**Thickness of a film with (001) faces as a route to a target band gap in ZrTiO4 (P2/c)**

To find the thickness of a film with (001) faces that brings the band gap of ZrTiO4 (P2/c) to 3.88 eV within 0.02 eV, runs with HSE06 in the unnamed code are made at several settings. The structures used here had been relaxed beforehand with PBEsol. Runs could be performed at 5.1, 7.6, 10.2 and 12.7 Å and at no other settings.

Starting at 5.1 Å, the value obtained is 4.22 eV. With the first run placed at the extreme end of the range and its result too high, the search could only move in one direction. 10.2 Å was therefore tried next, giving 3.89 eV. Since this is within the tolerance of the target value, the search was complete after two runs.